**Matching a target strain normal to the plane in Cu2HgGeS4 (I-42m) by varying the biaxial strain in the (110) plane**

The biaxial strain in the (110) plane is sought at which the strain normal to the plane of Cu2HgGeS4 (I-42m) reaches 0.85 %, within 0.08 %. This is answered by calculations with r2SCAN in the unnamed code. No settings other than -1, -0.5, +0.5 and +1 % can be used for the runs.

First, -0.5 % is tried. It gives 0.40 %. The present value is too low. The side to search is set by a known relation: a crystal that is stretched in a plane usually gets thinner across it. Accordingly -1 % is used. It yields 0.82 %. The target of 0.85 % is therefore reached within the tolerance. The search stops here.